### Searching fluorine-doped crystals for a wanted change in volume per atom

Out of 10 fluorine-doped crystals, which one has a change in volume per atom of 0.4 % (within 0.1 %)? To find out, we calculated the change in volume per atom for the candidates one after the other, using LDA in the unnamed plane-wave code.

Earlier calculations give us the distance to the site's neighbours of each candidate, listed in the following table.

| candidate | crystal structure | defect | mean distance to neighbours (Å) |
|---|---|---|---|
| Cs2RbTaO8 | I-42m | F-doped, cell of 24 atoms | 2.0280 |
| Nb2VWO8 | P2/m | F-doped, cell of 24 atoms | 2.1673 |
| In2O3 | Pbcn | F-doped, cell of 40 atoms | 2.3159 |
| Y2O3 | R-3c | F-doped, cell of 30 atoms | 2.3772 |
| Hf3Ti3N4O6 | Amm2 | F-doped, cell of 48 atoms | 2.1401 |
| ZnO | wurtzite | F-doped, cell of 36 atoms | 2.1320 |
| ZrTi2Pb3O9 | Cm | F-doped, cell of 30 atoms | 2.1956 |
| SiO2 | P4_2/mnm | F-doped, cell of 24 atoms | 1.9543 |
| LiNbO2 | P6_3/mmc | F-doped, cell of 32 atoms | 2.1850 |
| Zr2SN2 | P6_3/mmc | F-doped, cell of 40 atoms | 2.9088 |

For fluorine-doped crystals, a larger distance to the site's neighbours usually goes along with a smaller change in volume per atom, based on earlier results. This helped us choose the next candidate.

For F-doped Nb2VWO8, our first candidate, we get a change in volume per atom of 0.1 %. That falls short of the target. Moving to a smaller distance to the site's neighbours, we tried F-doped ZnO at 2.1320 Å, which gives 1.6 %. This is too high, so next we tried a crystal with a larger distance to the site's neighbours: F-doped Hf3Ti3N4O6, whose distance to the site's neighbours is 2.1401 Å. It gives 0.4 %. This crystal fits the target of 0.4 %, and the search ends after three runs.